A target band gap among crystals of three elements

Using GPAW with MS2, band gap is calculated candidate by candidate to find which of 10 crystals of three elements reaches 1.55 eV within 0.20 eV. The structures used here come from relaxations with r2SCAN.

The table below lists the known mean atomic mass of every candidate.

\begin{tabular}{lrr}
\hline
candidate & structure & mean atomic mass (u) \\
\hline
HfTaSi & P3\_212 & 129.17 \\
RbGeI3 & R3m & 107.76 \\
ZnRh2O4 & spinel & 47.89 \\
ZrSi5Ge6 & P3m1 & 55.62 \\
Ga8AsP7 & Cm & 53.10 \\
MgIr2Si & Heusler & 109.21 \\
ZrHfC2 & R-3m & 73.43 \\
SiGeO4 & P321 & 27.45 \\
YAlF6 & P4/mmm & 28.73 \\
Rb4HgP2 & R-3m & 86.34 \\
\hline
\end{tabular}

Earlier results for crystals of three elements indicate that those with a higher mean atomic mass mostly have a smaller band gap, which is used to guide the search. The first candidate, SiGeO4, gives a band gap of 4.32 eV. A higher mean atomic mass is needed, and ZrHfC2 (73.43 u) is calculated next, returning 0.00 eV. From a straight line through the two latest points, the target lies near a mean atomic mass of 56.93 u. We calculate ZrSi5Ge6, at 55.62 u, and obtain 0.00 eV. Since the value is too low, YAlF6 is tried next, having a lower mean atomic mass of 28.73 u. It yields 6.91 eV. The linear estimate for mean atomic mass is about 49.59 u. Of the remaining candidates, ZnRh2O4 (47.89 u) is nearest and returns 1.53 eV. With this, the crystal sought is found after five runs.